The task is to pick out, from 13 films with (10-10) faces, one with a surface energy of 1.693 J/m² within 0.100 J/m². The candidates are calculated singly with PBEsol in GPAW. The table below collects the mean nearest-neighbour distance of each candidate, taken from earlier calculations.

```
candidate         crystal structure    film  mean nearest-neighbour distance (Å)
ScHf2C3(10-10)                P-3m1  11.3 Å                               2.1980
CuPt(10-10)                    R-3m   6.2 Å                               2.5576
AlCd(10-10)                    R-3m   4.3 Å                               2.8373
ZnTe(10-10)                  P6_3mc   3.7 Å                               2.5531
CoPdSn2(10-10)                P-3m1  13.6 Å                               2.5640
LuAl3(10-10)               P6_3/mmc  10.5 Å                               2.8171
ZnAl2(10-10)              CdI2 type  14.5 Å                               2.7039
HfGaCo(10-10)                 P-62m  11.9 Å                               2.5001
CoSn(10-10)                  P6/mmm  15.1 Å                               2.5469
CdPb2SeS2(10-10)              P-3m1  14.2 Å                               2.7289
AlAg(10-10)                    R-3m   5.1 Å                               2.6075
Sn3Te2Se(10-10)               P-3m1  11.4 Å                               2.9270
Ta2NbN3(10-10)                P-62m  13.5 Å                               2.0454
```

We lean on earlier results for films with (10-10) faces, in which a larger mean nearest-neighbour distance mostly goes together with a lower surface energy.

The first candidate is Sn3Te2Se(10-10), and it gives 0.412 J/m².

To bring the value up to the target, we chose a crystal with a smaller mean nearest-neighbour distance, namely ZnAl2(10-10) at 2.7039 Å. The result is 0.989 J/m².

Going by a linear estimate from the last two results, the target lies at a mean nearest-neighbour distance of about 2.4317 Å. The best match left is HfGaCo(10-10) at 2.5001 Å, giving 2.428 J/m².

A straight line through the last two results puts the target at a mean nearest-neighbour distance of about 2.6042 Å. Of the candidates left, AlAg(10-10) comes closest, with 2.6075 Å, and it gives 0.952 J/m².

A linear estimate from the last two results points to a mean nearest-neighbour distance near 2.5536 Å. The nearest remaining candidate is ZnTe(10-10) (2.5531 Å), which gives 0.284 J/m².

With ZnTe(10-10), the value went the wrong way. So the mean nearest-neighbour distance is only part of the picture, and we continue. Since we fell short, the next candidate is CoSn(10-10), whose mean nearest-neighbour distance is smaller at 2.5469 Å. It comes out at 1.677 J/m².

So this is the crystal we were looking for, and the search ends after six runs.